The aim here is to find the biaxial strain in the (001) plane at which the density of AgAuPd6Sn4 (C2/m) reaches 11.60 g/cm³, within 0.01 g/cm³. Calculations with PBEsol in VASP provide the answer. Runs are available at -2, -1, 0, +1 and +2 % and at no other settings.

A first calculation at +1 % yields 11.55 g/cm³.
So far the result is too low. Physics offers a guide here: stretching a crystal usually lowers its density. Following that hint, the next run uses 0 % and yields 11.60 g/cm³.
That falls inside the tolerance, which brings the search to a close.